Among 10 crystals that contain germanium, one with a minimum direct gap of 0.871 eV is sought. The tolerance is 0.100 eV. Candidates are calculated one after the other with LDA in CP2K. The table below gives the known mean atomic mass of each candidate.

```
candidate   structure  mean atomic mass (u)
SiGe11           P3m1                  68.9
GeBi3SbTe7       P3m1                 142.9
Mg2SiGeN4          Pc                  25.7
MgGeN2            R3m                  31.2
MgGeO3           Pnma                  29.0
Si13Ge             R3                  31.3
ScGeSb3Te7       P3m1                 114.7
Si4GeC5         I-4m2                  24.5
In4GeO8          C2/m                  50.8
GeC              Iba2                  42.3
```

The candidates are crystals that contain germanium. For such crystals that contain germanium, earlier results link a higher mean atomic mass with a smaller minimum direct gap in most cases. The choice relies on this link.

The search starts with Si4GeC5. The result is 1.623 eV. Too high. The next pick is GeC, whose mean atomic mass is higher, at 42.3 u. The result is 0.900 eV. This crystal is the one sought. The search ends.